### Looking for the right band gap among crystals that contain carbon

Among 8 crystals that contain carbon, the aim is one with a band gap of 1.6 eV, give or take 0.2 eV. The band gap is calculated with revPBE+D3(BJ) in CP2K for one candidate after another. These values rest on structures that had already been relaxed with a different method, PBE.

The mean atomic mass of every candidate is already known and is listed below.

```
candidate        mean atomic mass (u)
GeC2O6 (C222)                    21.4
SiGeCO6 (P2)                     23.2
Al4C3 (R-3m)                     20.6
Si5SnC6 (P3m1)                   27.6
GeC (wurtzite)                   42.3
Si4SnC5 (R3m)                    29.1
Si2GeC (R3m)                     35.2
Ge5Sn3C2 (Imm2)                  74.3
```

For crystals that contain carbon, earlier calculations suggest that the band gap is mostly smaller when the mean atomic mass is higher. The choice of candidates follows that trend.

To begin, Si2GeC is calculated. Its band gap is 0.0 eV. To bring the value up, a crystal with a lower mean atomic mass is chosen: Al4C3, at 20.6 u. It gives 1.5 eV. This crystal fits, and the search ends here.